# Solution: choosing the strain along [100] under uniaxial stress that gives TaW2Mo3 (Pm) its wanted transverse strain

Question: which strain along [100] under uniaxial stress gives TaW2Mo3 (Pm) a transverse strain of -0.498 %, within 0.050 %? It is answered by runs with PBEsol in VASP. Runs can be done only at -1.5, -0.75, +0.75 and +1.5 %.

A first calculation at -1.5 % yields 0.473 %. The value so far is too high. Since a crystal that is stretched in one direction usually shrinks across it, the next setting is -0.75 %, which gives 0.237 %.

Drawing a straight line through the last two results puts the target at about +1.59 %, so +1.5 % is run next and gives -0.469 %. The search therefore ends here, after three runs, with a result close enough to -0.498 %.